**Strain along [001] under uniaxial stress as a control on the minimum direct gap of Ga5InN6 (Cm)**

We ask at which strain along [001] under uniaxial stress the minimum direct gap of Ga5InN6 (Cm) reaches 1.958 eV, within 0.020 eV, and answer this with GLLB-SC calculations in GPAW. All calculations start from crystal structures that were first relaxed with r2SCAN. It should be kept in mind that the calculations were restricted to 0, +1, +2 and +3 %.

The search opens with a run at 0 %, which gives 2.258 eV.
A value that is too high at the very end of the range leaves only one direction open. The search accordingly moves to +1 %, where the result is 2.163 eV.
A linear estimate from the last two results places the target near +3.2 %. We therefore run at +3 %, the closest available setting, and obtain 1.946 eV.
That result is close enough to the target, so no further runs are needed. In total the search took three runs.